## Locating a target volume per atom for Ca2ZnN2 (I4/mmm) by varying the biaxial strain in the (001) plane

The question is at which biaxial strain in the (001) plane the volume per atom of Ca2ZnN2 (I4/mmm) reaches 16.360 Å³, to within 0.030 Å³. Calculations with UPET at the PET-MAD-S 1.6 level are used to answer it. Calculations are, however, available only at 0, +0.8, +1.6 and +2.4 %, so the answer must be drawn from these settings alone.

At 0 %, the calculation yields 15.938 Å³. Because stretching a crystal usually gives it more volume, a value that is too low indicates which side of the range to explore. The next run, at +1.6 %, yields 16.367 Å³. As this is within the tolerance of the target, the search is complete, having required two runs in all. Interpolation indicates that exactly 16.360 Å³ lies at about +1.574 %.